Runs with optB88-vdW in SIESTA 5.4.2 determine at which biaxial strain in the (0001) plane the band gap of Sn2SeS3 (P3m1) equals 0.397 eV, within 0.020 eV. The crystal structures come from a prior relaxation with PBE+D3(BJ). Our setup supports runs at -2, -1, 0, +1 and +2 % only.

The first run, at 0 %, gives 0.321 eV. The value lies below the target. A single run gives no direction, so we try -1 % next and obtain 0.236 eV. A straight line through the last two runs reaches the target at about +0.9 %. The nearest available setting is +1 %, which gives 0.395 eV. The target of 0.397 eV is met within the tolerance, so no further run is needed.